**Search among crystals with the rutile structure for a target lattice parameter a**

A crystal with a lattice parameter a of 4.458 Å, to within 0.050 Å, is to be found among 11 crystals with the rutile structure. Each candidate is calculated in turn with PBEsol in Quantum ESPRESSO.

The mean atomic mass of each candidate is already known and is listed below.

<table>
<tr><th>candidate</th><th>mean atomic mass (u)</th></tr>
<tr><td>MgH2</td><td>9</td></tr>
<tr><td>MnO2</td><td>29</td></tr>
<tr><td>PdF2</td><td>48</td></tr>
<tr><td>VF2</td><td>30</td></tr>
<tr><td>VS2</td><td>38</td></tr>
<tr><td>TiO2</td><td>27</td></tr>
<tr><td>NbO2</td><td>42</td></tr>
<tr><td>MnF2</td><td>31</td></tr>
<tr><td>VO2</td><td>28</td></tr>
<tr><td>SbO2</td><td>51</td></tr>
<tr><td>PbBr2</td><td>122</td></tr>
</table>

Earlier results for crystals with the rutile structure show that those with a higher mean atomic mass mostly have a larger lattice parameter a. This was used to guide the choice of candidates.

The search begins with PbBr2, which gives 7.046 Å.

Since the value is too high, a candidate with a lower mean atomic mass is chosen. TiO2 (27 u) gives 4.593 Å.

The last value lies above the target. Moving to a lower mean atomic mass, MgH2 (9 u) is calculated, and 4.472 Å is obtained.

The target 4.458 Å is thereby met, so this crystal was taken as the one looked for.